# Matching a required band gap within a set of crystals that contain boron

Using GPAW at the GLLB-SC level, I search 14 crystals that contain boron for a band gap of 8.0 eV, with a tolerance of 0.5 eV, calculating one candidate at a time. All structures were relaxed with r2SCAN prior to the calculations reported here. For guidance, the table below gives the known mean atomic mass of each candidate.

| candidate | structure | mean atomic mass (u) |
|---|---|---|
| NaBF4 | Cmcm | 18 |
| B3As2N | Imm2 | 33 |
| Sc2Al3BN6 | Cm | 22 |
| GaB3N4 | P-43m | 20 |
| AlInB2N4 | Pm | 27 |
| AlB3As4 | P-43m | 45 |
| AlBN2 | Cm | 16 |
| BPO4 | I-4 | 18 |
| GaBAs2 | R3m | 58 |
| B2AsP | P-4m2 | 32 |
| BN | wurtzite | 12 |
| GaBN2 | P-4m2 | 27 |
| B6P | R-3m | 14 |
| B2SbP | R3m | 44 |

Since earlier results for crystals that contain boron mostly pair a higher mean atomic mass with a smaller band gap, I use the mean atomic mass to pick which candidate to try. Sc2Al3BN6 is calculated first and gives 5.0 eV. With the result below the target, I move to B6P, whose mean atomic mass of 14 u is lower. The calculation gives 3.6 eV. Against expectation, B6P moves the result away from the target. The mean atomic mass clearly does not tell the whole story. With the result below the target, I move to BN, whose mean atomic mass of 12 u is lower. The calculation gives 7.7 eV. This crystal is the one sought, as its value is close enough to 8.0 eV to meet the tolerance.